At which pressure does the lattice parameter c of KLaZr2O6 (P4/mmm) reach 8.257 Å, within 0.006 Å? We answer this with PBEsol calculations in Quantum ESPRESSO. Keep in mind that runs can be done at 0, 2.5, 5 and 10 GPa and nowhere in between.

Start with 0 GPa: the result is 8.302 Å. The current value is too high. Since pressure usually shortens the lattice parameters, we choose 5 GPa, and the result is 8.239 Å. A linear estimate from the last two runs points to about 3.6 GPa, so we run at 2.5 GPa, the closest setting, and get 8.269 Å. Here the search ends without a match. The results for 2.5 GPa and 5 GPa bracket 8.257 Å, but neither is close enough. The best available is 2.5 GPa, giving 8.269 Å. Straight-line interpolation puts the target at about 3.5 GPa.